For AlN (wurtzite), the question is which pressure gives a minimum direct gap of 4.41 eV, within 0.04 eV. Calculations with PBEsol, run in GPAW 26.7.0, are used to answer it. The runs were limited to 0, 5, 10 and 20 GPa, and any answer has to be chosen from among these settings.

The first run, at 0 GPa, gives 4.06 eV. Run one used an extreme setting and fell short of the target. With only one direction left to try, 5 GPa came next and gave 4.26 eV. A straight line through the last two runs reaches the target at about 8.8 GPa. The nearest available setting is 10 GPa, which gives 4.44 eV. This is close enough to 4.41 eV to stop, after three runs in total.